Among 13 crystals that contain zirconium, we look for one with a formation energy of −3.52 eV/atom, within 0.10 eV/atom. Each candidate is calculated in turn, using MACE-MPA-0 in MACE.

From earlier calculations, the candidates have these values of mean nearest-neighbour distance:

```
candidate      structure  mean nearest-neighbour distance (Å)
Zr2HfTiO8          P-42m                                2.007
ZrSiSe            P4/nmm                                2.708
SrCaZrTiO6         F-43m                                2.152
ZrCoSb      half-Heusler                                2.636
Zr2HfTiSe8         I-42m                                2.599
ZrTi5O6              P-6                                2.032
Zr2SiGeSe8          Pmmm                                2.559
Ba3ZrNb2O9        P4/mmm                                2.255
ZrHf3S8             Immm                                2.506
Zr2HfSnO8           Pmm2                                2.072
Zr2HfS6             Immm                                2.693
ZrTi2PbO6          I-42m                                2.096
ZrPb2O6            P-3m1                                2.272
```

In earlier results for crystals that contain zirconium, candidates with a larger mean nearest-neighbour distance have mostly had a higher formation energy, which points the search in a useful direction.

We calculate ZrCoSb first and obtain −0.71 eV/atom. Too high. The next candidate, Zr2HfTiO8, has a smaller mean nearest-neighbour distance (2.007 Å) and gives −3.46 eV/atom. That matches −3.52 eV/atom within the tolerance, so this crystal is the one sought, found after two runs.